Among 10 crystals of four elements, the one with an elastic constant C12 of 143.2 GPa, within 5.0 GPa, was sought. The elastic constant C12 was calculated for one candidate at a time with PET-MAD-S 1.6 in UPET. Values of the volume per atom, obtained in earlier calculations, are available for all candidates and are listed below.

| candidate | volume per atom (Å³) |
|---|---|
| LiCuBrF (R3m) | 17.66 |
| BaCu2AsP (I4mm) | 19.98 |
| Li6WGeS8 (P-42m) | 26.75 |
| Hf2WCN2 (P3m1) | 11.39 |
| Zn3Be2Se4S (I-4m2) | 19.77 |
| HfTi4CN4 (R3m) | 10.13 |
| Ba2ZrHfTe6 (P-3m1) | 34.67 |
| ZnGeAsP (R3m) | 21.50 |
| ZrTa2SiC4 (P3m1) | 13.71 |
| LuYP4C4 (P4/m) | 15.81 |

The selection was guided by earlier results for crystals of four elements, in which a larger volume per atom is mostly accompanied by a lower elastic constant C12.

The calculation for LiCuBrF, taken first, gave 35.6 GPa.

This result is too low, so a candidate with a smaller volume per atom was taken next: HfTi4CN4, with a volume per atom of 10.13 Å³. It gave 140.7 GPa.

With 140.7 GPa, HfTi4CN4 lies within the tolerance of the target. The search required two runs.